The minimum direct gap of MgTe (rock salt) as a function of thickness of a film with (001) faces

The aim of this series is to determine at which thickness of a film with (001) faces the minimum direct gap of MgTe (rock salt) reaches 1.550 eV, within 0.030 eV. Calculations with HSEsol in VASP 6.6.1 are used to answer this. The geometries were not relaxed in the present calculations. They had been relaxed earlier with r2SCAN. The runs are restricted to 9, 11.9, 14.9 and 17.9 Å, and no other settings are available.

The initial run was made at 17.9 Å and produced 1.424 eV.

The starting setting was the most extreme one available. Its value fell short of the target. Settings on the far side do not exist, so the search moved the other way. With 11.9 Å, the value is 1.731 eV.

The target is bracketed by the runs at 11.9 Å and 17.9 Å. An intermediate setting, 14.9 Å, gives 1.546 eV.

The search is therefore complete, having required three runs in total.